The question is at which share of F replaced by Br the band gap of NaF (rock salt) reaches 5.99 eV, within 0.09 eV. I answer it with PBE calculations in SIESTA. Keep in mind that the setup allows 0, 25, 50, 75 and 100 % and nothing else.

The first result, at 100 %, is 4.19 eV. A value below the target came from the very first run, which used an extreme setting. Only the settings on the opposite side are left, and 75 % is tried next, giving 4.22 eV. Since the last step goes the right way without getting there, I try 50 %, further on, and get 4.49 eV. The step helps but falls short, so 25 % is next. It gives 4.94 eV. The last step goes the right way but not far enough, so I move on to 0 %. It gives 6.01 eV. That is within the tolerance, and the search stops here. By interpolation between the runs, the value would be exactly 5.99 eV at about 0.5 %.